I searched for the biaxial strain in the (0001) plane that gave AlGaIn2O6 (P-6m2) a density of 6.050 g/cm³ within 0.020 g/cm³, calculating each setting with PBE in ABINIT. The calculations could only be run at -4.5, -3, -1.5 and 0 %.

The starting point was -1.5 %, and the run there gave 6.149 g/cm³. With the result too high, I used the fact that stretching a crystal usually lowers its density to pick the side of the next step. 0 % gave 6.044 g/cm³. That was within the tolerance of the target, so the search stopped there.